This memo reports a search for the share of In replaced by Al at which InAs (zinc blende) has a transverse speed of sound of 2.488 km/s, to within 0.050 km/s. All runs use PET-OMAD-S in UPET. Only the following settings can be checked: 0, 25, 50, 75 and 100 %.

The first run, at 100 %, gives 3.152 km/s.

Run one was made at the end of the range and returned too high a value. That leaves settings on one side only. 50 % comes next and gives 2.457 km/s.

This lies within tolerance of the target of 2.488 km/s, and the search ends after two runs.

Between the runs, interpolation puts exactly 2.488 km/s at about 52.2 %.